**Required thickness of a film with (100) faces for a given band gap of RbLiS (P4/nmm)**

For RbLiS (P4/nmm) I looked for the thickness of a film with (100) faces that gives a band gap of 2.11 eV, accepting a deviation of up to 0.02 eV. The calculations were done with PBE in SIESTA 5.4.2. Structural relaxation was done separately, with PBEsol, before the calculations reported here. My runs are limited to 6.5, 8.7, 10.9 and 13.1 Å.

The first run, at 8.7 Å, gives 2.46 eV.

The result lies above the target. To see which way the value moves, I made a second run at 6.5 Å. It comes out at 2.12 eV. This value is acceptable, and I stopped the search.